The question was which of 10 crystals of two elements has a shear modulus of 41 GPa, within 3 GPa. The shear modulus had to be calculated with PBE in CP2K 2026.2 for one candidate at a time. The table below lists the volume per atom of each candidate, as known from earlier calculations.

```
candidate    structure  volume per atom (Å³)
InAs       zinc blende                29.825
NbGe2           I4/mmm                16.788
ScAl         CsCl type                19.279
TiW2            I4/mmm                16.073
PbTe         rock salt                35.426
Ta3W            P4/mmm                17.511
FeP2              Pnnm                12.791
ZrAl3       Cu3Au type                17.331
CdSb2           Pna2_1                37.713
TaSi              Cmmm                15.714
```

Earlier results for crystals of two elements show that those with a larger volume per atom mostly have a lower shear modulus. I used this to guide the choice of candidates.

Starting with ZrAl3, I obtained a shear modulus of 65 GPa. Since this exceeds the target, I turned to a crystal with a larger volume per atom, namely ScAl (19.279 Å³), and obtained 41 GPa. This is the crystal sought. The search took two runs in total.